The density of FeTe2 (Pnnm) and the share of Te replaced by S that delivers it

At what share of Te replaced by S does the density of FeTe2 (Pnnm) reach 5.9 g/cm³, to within 0.2 g/cm³? Calculations with SevenNet-l3i5 in SevenNet answer the question. The choice is limited, as the calculations can be carried out only at 0, 25, 50, 75 and 100 %.

We begin at 50 %, which yields 7.0 g/cm³. That is too high, and a single run does not show which way to go, so a second is made at 0 %. It gives 8.1 g/cm³. A straight line through the last two runs reaches the target at about 100 %. The nearest available setting is 100 %, which gives 4.9 g/cm³. The linear estimate from the two latest runs is about 69 %. Running at 75 %, the nearest possible setting, gives 6.0 g/cm³. That is within the tolerance, so the search stops here.

The table below lists every calculation described above, in the order in which it was carried out.

| share replaced (%) | density (g/cm³) |
|---|---|
| 50 | 7.0 |
| 0 | 8.1 |
| 100 | 4.9 |
| 75 | 6.0 |